# Finding a target mean nearest-neighbour distance among crystals that contain aluminium

Using mBEEF in VASP, I compute the mean nearest-neighbour distance of one candidate after another among 13 crystals that contain aluminium until one is at 2.63 Å to within 0.02 Å.

Candidates with their mean atomic mass, known in advance:

<table>
<tr><th>candidate</th><th>structure</th><th>mean atomic mass (u)</th></tr>
<tr><td>Ta2Al3Ir</td><td>P6_3/mmc</td><td>106</td></tr>
<tr><td>GaAlP2</td><td>P-4m2</td><td>40</td></tr>
<tr><td>GaAlP2</td><td>R3m</td><td>40</td></tr>
<tr><td>Al3NiRh2</td><td>P4/mmm</td><td>58</td></tr>
<tr><td>NbAl2W5</td><td>P-4m2</td><td>133</td></tr>
<tr><td>Al3NiAg2</td><td>P4/mmm</td><td>59</td></tr>
<tr><td>Al2GaP2N</td><td>Imm2</td><td>33</td></tr>
<tr><td>ZnAlSbS</td><td>R3m</td><td>62</td></tr>
<tr><td>Al2CS</td><td>P-4m2</td><td>25</td></tr>
<tr><td>TaAl3</td><td>I4/mmm</td><td>65</td></tr>
<tr><td>Al2TeC</td><td>P-4m2</td><td>48</td></tr>
<tr><td>Al2GaSb3</td><td>I-4m2</td><td>81</td></tr>
<tr><td>Al4C3</td><td>R-3m</td><td>21</td></tr>
</table>

Previous results for crystals that contain aluminium link a higher mean atomic mass with a larger mean nearest-neighbour distance in most cases, and I choose the next candidate with that in mind.

The first candidate is Al2GaSb3, and its mean nearest-neighbour distance comes out as 2.67 Å.

Too high. I moved to TaAl3, whose mean atomic mass is lower (65 u), and got 2.70 Å.

Against the rule of thumb, TaAl3 took the result further from the target, which shows the mean atomic mass is not all that matters. To bring the value down I chose Al3NiAg2, whose mean atomic mass of 59 u is lower. Its result is 2.62 Å.

That matches 2.63 Å within tolerance, so I have my crystal.